We want the biaxial strain in the (0001) plane at which NaNbO3 (R-3) has an in-plane stress of 4.9 GPa, give or take 0.5 GPa. I used SevenNet-l3i5 in SevenNet to find it. Any run would have to use one of -2, -1, +1 and +2 %.

Starting at +1 %, I got 2.5 GPa.

Right now the value is too low. Since more stretching needs more tensile stress, I moved to +2 %. The value there is 4.9 GPa. That is close enough to the target of 4.9 GPa, and I stopped there.